# Finding a set longitudinal speed of sound among crystals that contain tellurium

Aim: find which of 13 crystals that contain tellurium has a longitudinal speed of sound of 3.24 km/s, within 0.07 km/s. The longitudinal speed of sound is calculated with Stillinger-Weber in LAMMPS, one candidate at a time.

The candidates, with their known mean atomic mass:

```
candidate,structure,mean atomic mass (u)
Cd3HgTeSe3,P3m1,112.79
ZnCd4Te3Se2,R3m,105.58
Cd3TeSeS,Cm,95.98
ZnCd3TeS3,R3m,78.30
ZnHg4Te4Se,I-4,145.71
CdHgTeSe,I-4m2,129.89
Cd5HgTe3Se3,Cm,115.20
ZnCd3TeSe3,P3m1,95.89
Zn3Hg3Te4Se2,P3m1,122.19
Zn8TeSe3S4,P3m1,63.49
Hg4TeSe2S,Pm,140.00
Cd3HgTe2S2,P3m1,107.14
Hg4Te3Se,P-4m2,158.02
```

For crystals that contain tellurium, earlier results link mean atomic mass and longitudinal speed of sound. A higher mean atomic mass mostly comes with a lower longitudinal speed of sound. The choice below follows this.

1. Start with ZnHg4Te4Se. The run gives 2.95 km/s.
2. Below the target. Next candidate: CdHgTeSe, with a lower mean atomic mass of 129.89 u. Result: 3.24 km/s.

This crystal is the one sought. The search ends.